Among 11 crystals that contain zinc, the crystal with a minimum optical phonon frequency of 75.5 cm⁻¹, within 3.0 cm⁻¹, was searched for by calculating candidates individually with revPBE in SIESTA. The table below gives the volume per atom of every candidate as known from previous calculations.

| candidate | structure | volume per atom (Å³) |
|---|---|---|
| Cu2ZnSnS4 | I-4 | 21.43 |
| ZnNiRu2 | P4/mmm | 13.38 |
| ZnSiN2 | P3m1 | 10.97 |
| ZnPbS2 | P3m1 | 28.53 |
| ZnAl2Pd | Heusler | 15.33 |
| ZnGeN2 | P3m1 | 12.37 |
| ZrZnCu2S4 | I-4 | 21.16 |
| TaZn2 | cubic Laves | 15.23 |
| ZnIr2B2 | I4/mmm | 11.47 |
| Zn2SeS | Pmn2_1 | 23.12 |
| ZnHgS2 | P3m1 | 24.65 |

For crystals that contain zinc, previous calculations indicate that those with a larger volume per atom mostly have a lower minimum optical phonon frequency, and the next candidate was chosen on this basis.

The initial candidate was Zn2SeS, whose minimum optical phonon frequency came out at 69.7 cm⁻¹. With the result below the target, the search moved to Cu2ZnSnS4, whose volume per atom is smaller at 21.43 Å³, and obtained 68.2 cm⁻¹. Against expectation, Cu2ZnSnS4 took the value further from the target. The volume per atom therefore does not determine the outcome on its own, and the search proceeded. Since the value was too low, ZrZnCu2S4 was calculated next, its volume per atom of 21.16 Å³ being smaller. The result was 66.7 cm⁻¹. Contrary to the rule of thumb, the value for ZrZnCu2S4 lies further from the target, so the volume per atom is not all that matters. The search was continued. To raise the value, a candidate with a smaller volume per atom was selected. TaZn2, with 15.23 Å³, gave 104.8 cm⁻¹. To lower the value, a candidate with a larger volume per atom was selected. ZnAl2Pd, with 15.33 Å³, gave 76.8 cm⁻¹. As the value lies within the tolerance, this is the crystal sought, found after five runs.